# Progress on finding a wanted mean nearest-neighbour distance among crystals of two elements

Which of 9 crystals of two elements has a mean nearest-neighbour distance of 3.666 Å, within 0.030 Å? We calculate the mean nearest-neighbour distance one candidate at a time with r2SCAN+rVV10 in VASP 6.6.1.

For every candidate, the mean atomic mass is known in advance. The table lists it.

| candidate | mean atomic mass (u) |
|---|---|
| Te2C (Pa-3) | 89.07 |
| InN (wurtzite) | 64.41 |
| TiS2 (P6_3/mmc) | 37.33 |
| Ni3Se2 (R32) | 66.80 |
| Al2Ru (I4/mmm) | 51.68 |
| RuMo (P4/mmm) | 98.51 |
| SiH (P-3m1) | 14.55 |
| RbI (rock salt) | 106.18 |
| AlP (zinc blende) | 28.98 |

Earlier results for crystals of two elements show that those with a higher mean atomic mass mostly have a larger mean nearest-neighbour distance, and this guides the choice.

First we calculate SiH and obtain 1.490 Å. We are below the target and move to a higher mean atomic mass: RbI, at 106.18 u, yields 3.659 Å. The result identifies this crystal as the one sought, which completes the search.